### The biaxial strain in the (10-10) plane at which Al11InO17 (P6_3/mmc) reaches a given mean nearest-neighbour distance

Let us ask at what biaxial strain in the (10-10) plane the mean nearest-neighbour distance of Al11InO17 (P6_3/mmc) equals 1.8297 Å, allowing a tolerance of 0.0010 Å. The answer comes from calculations with r2SCAN+rVV10, made in the unnamed plane-wave code. We are restricted to the settings -1, 0, +1 and +2 %, since these are the only ones for which calculations can be run.

The search starts at 0 %, where the calculation gives 1.8271 Å. It helps here to recall that stretching a crystal usually moves its atoms apart. The value obtained so far is too low, so the next run uses +1 %, on the side this indicates, and yields 1.8326 Å. Here the search finds no suitable setting. The target of 1.8297 Å falls between the results for 0 % and +1 %, yet both miss it by more than the tolerance. The best available choice is 0 %, with 1.8271 Å. Linear interpolation between the two results suggests the target would be met at about +0.5 %.